## Adjusting the lattice thermal conductivity at 300 K of ZnSe (zinc blende) by biaxial strain in the (001) plane

The question for ZnSe (zinc blende) is at which biaxial strain in the (001) plane its lattice thermal conductivity at 300 K reaches 19.55 W/(m K), within 0.09 W/(m K). We answer it with PBEsol calculations in VASP. The calculations can only be run at the following settings: -1.5, -0.75, 0, +0.75 and +1.5 %.

The first run, at 0 %, gives 19.25 W/(m K). That is too low, and a single run does not show which way to move, so a second run follows at −0.75 %. It gives 19.51 W/(m K). Since this lies within the tolerance, no further runs are needed. In total the search took two runs.